Which of 10 point defects in crystals that contain zirconium has a change in volume per atom of -2.794 %, within 0.100 %? We calculate the change in volume per atom for one candidate at a time with rev-vdW-DF2 in VASP.

Earlier calculations provide the following values of the distance to the site's neighbours for the candidates.

| candidate | crystal structure | defect | mean distance to neighbours (Å) |
|---|---|---|---|
| ZrHfSe4 | P-3m1 | Bi-doped, cell of 36 atoms | 3.04 |
| ZrHf2Te2Se4 | P3m1 | P-doped, cell of 36 atoms | 2.56 |
| ZrHf2Se3S3 | P3m1 | Cl-doped, cell of 36 atoms | 2.68 |
| ZrPtSe3S | P3m1 | N-doped, cell of 24 atoms | 2.17 |
| ZrSe2 | CdI2 type | Fe-doped, cell of 27 atoms | 2.51 |
| ZrMoTe4 | P-6m2 | 25% Br | 2.70 |
| ZrHf4Se10 | P-3m1 | 10% Sb | 3.03 |
| ZrTe2 | CdI2 type | Hf-doped, cell of 27 atoms | 2.88 |
| ZrHfTeSe3 | P3m1 | As-doped, cell of 24 atoms | 2.67 |
| ZrHfS4 | P-3m1 | I-doped, cell of 24 atoms | 2.95 |

The search draws on earlier results for point defects in crystals that contain zirconium, which show that a larger distance to the site's neighbours mostly comes with a larger change in volume per atom.

1. The search begins with I-doped ZrHfS4. Its change in volume per atom comes out at 3.289 %.
2. The result lies above the target. We move to a smaller distance to the site's neighbours and take Fe-doped ZrSe2 (2.51 Å), which yields -2.788 %.

With this result, the crystal matches the target, and the search finishes.